The aim was to find, among 14 antimony-doped crystals, a crystal with a maximum gap near the Fermi level of 2.66 eV within 0.10 eV. Calculations used r2SCAN+rVV10 in the unnamed code, one candidate after another.

The table below lists the distance to the site's neighbours of each candidate from earlier calculations.

```
candidate   crystal structure                      defect  mean distance to neighbours (Å)
WMoS4                   P-6m2  Sb-doped, cell of 24 atoms                            2.764
Ge4TeSe2S                  Pm  Sb-doped, cell of 32 atoms                            2.712
BiFeO3                    R3c  Sb-doped, cell of 40 atoms                            1.991
Ga2Se3                 I4_1md  Sb-doped, cell of 40 atoms                            2.619
AlN               zinc blende  Sb-doped, cell of 54 atoms                            2.189
AlGaCu2Se4                I-4  Sb-doped, cell of 32 atoms                            2.536
ZnCd2Te3                 Imm2  Sb-doped, cell of 30 atoms                            3.021
Mg2SiO4                 P-3m1  Sb-doped, cell of 42 atoms                            1.989
Ti3PbO7                P2_1/m  Sb-doped, cell of 44 atoms                            2.264
TiSnSe2S2                P3m1  Sb-doped, cell of 24 atoms                            2.641
In2SiGeO7                  Cm  Sb-doped, cell of 44 atoms                            1.908
ZnGeO3                    R-3  Sb-doped, cell of 40 atoms                            2.057
SnPb5Te4S2                 Pm  Sb-doped, cell of 24 atoms                            3.063
ZnAlGaO4                 Imma  Sb-doped, cell of 28 atoms                            2.186
```

We guided the choice by a trend seen in earlier results for antimony-doped crystals. Those with a larger distance to the site's neighbours mostly show a smaller maximum gap near the Fermi level.

1. The first calculation, for Sb-doped In2SiGeO7, gives 2.77 eV.
2. The result exceeds the target. Sb-doped Mg2SiO4, with its larger distance to the site's neighbours of 1.989 Å, gives 2.59 eV.

It is therefore the crystal we were looking for. The search took two runs.